For LaB2 (P6/mmm), the biaxial strain in the (11-20) plane is sought at which the minimum optical phonon frequency equals 248.64 cm⁻¹ to within 2.00 cm⁻¹. The calculations use PET-MAD-S 1.6 in UPET. The available settings are limited to -1.5, 0, +1.5 and +3 %, and no runs can be made at other values.

The initial run at +1.5 % gives a value of 228.96 cm⁻¹. The value is too low, but a single run does not indicate the direction. A second run at +3 % gives 213.78 cm⁻¹. A linear estimate through the two latest runs gives about -0.4 %. The run at the nearest setting, 0 %, yields 242.57 cm⁻¹. Moving in the same direction, the next run is made at -1.5 %, since the last step fell short. The result is 247.69 cm⁻¹. This agrees with the target of 248.64 cm⁻¹ within the tolerance. The search stops.

All runs described above are listed below in the order in which they were made.

```
strain (%),min. optical phonon at Γ (cm⁻¹)
1.5,228.96
3,213.78
0,242.57
-1.5,247.69
```